Problem: find the pressure at which the lattice parameter b of Sr2Zr2Se5O (Amm2) reaches 7.052 Å within 0.010 Å. The lattice parameter b is calculated with PBE in GPAW. Calculations are available only at the following settings: 0, 1.5, 3 and 4.5 GPa.

Starting at 0 GPa, the result is 7.211 Å.

The current result is too high, and pressure usually shortens the lattice parameters. The search therefore moves to 1.5 GPa. Result: 7.129 Å.

Assuming a straight line through the last two results, the target lies near 2.9 GPa. The run is made at the closest available setting, 3 GPa, and gives 7.051 Å.

The tolerance is met, and no further runs are needed. The search took three runs.